Target: a density of 3.15 g/cm³ for ZnAlGaS4 (I-4), within 0.01 g/cm³. Setting: biaxial strain in the (001) plane. Method: MACE-MPA-0 in MACE 0.3.16. For this, the options are -2.4, -1.2, 0, +1.2 and +2.4 %, with nothing outside that list.

At 0 %, the first result is 3.18 g/cm³. The value so far is too high. Since stretching a crystal usually lowers its density, the next run uses +2.4 %, which gives 3.12 g/cm³.

The last two runs, joined by a straight line, suggest about +1.2 %. At +1.2 %, the nearest setting on offer, the result is 3.15 g/cm³. That falls within tolerance, which finishes the search in three runs.

All of the runs above appear in the following table, in order of execution.

```
strain (%)  density (g/cm³)
0                      3.18
2.4                    3.12
1.2                    3.15
```